# Finding the biaxial strain in the (111) plane that gives Si5Ge3 (P-43m) a chosen mean nearest-neighbour distance

We seek the biaxial strain in the (111) plane at which Si5Ge3 (P-43m) has a mean nearest-neighbour distance of 2.4130 Å, to within 0.0030 Å, and we use PBE in the unnamed code to find it. Our calculations admit no settings other than -2.4, -1.2, 0, +1.2 and +2.4 %.

The first run, at 0 %, gives 2.3958 Å. So far the value is too low. Given that stretching a crystal usually moves its atoms apart, the search turns to +1.2 %, where the calculation yields 2.4047 Å. Drawing a straight line through the last two results, we expect the target at about +2.3 %. The nearest setting we can use is +2.4 %, which yields 2.4135 Å. Here the result reaches the target of 2.4130 Å within the tolerance, and the search ends.